Crystals that contain silicon: screening by band gap

Search among 10 crystals that contain silicon for a band gap of 1.09 eV, tolerance 0.04 eV. Each candidate run separately with rev-vdW-DF2 in CP2K.

Earlier calculations give the mean nearest-neighbour distance of each candidate. They are listed below.

```
candidate           mean nearest-neighbour distance (Å)
Sc3GaSi (Pm-3m)                                    2.68
SiPbP2 (R3m)                                       2.37
Hf3Si2Ge4 (C222)                                   2.73
SiSnP2 (R3m)                                       2.35
ZrSiO4 (Cmmm)                                      1.86
HfSiC2 (P3m1)                                      1.99
Hf2NbVSi4 (Pmmm)                                   2.60
Ta2Mo2Si7Ge (P4mm)                                 2.64
SiPbC2 (P-6m2)                                     1.99
Ta2SiGe (Pmmm)                                     2.62
```

For crystals that contain silicon, a larger mean nearest-neighbour distance mostly goes with a smaller band gap. That is from earlier results. We use it to pick the next candidate.

Hf2NbVSi4 first. Result: 0.00 eV.

Too low a result points to a smaller mean nearest-neighbour distance, and ZrSiO4, at 1.86 Å, is calculated next, yielding 1.41 eV.

Too high. Next comes HfSiC2, whose mean nearest-neighbour distance is larger at 1.99 Å. Its result is 1.11 eV.

So this crystal meets the target of 1.09 eV. Search finished after three runs.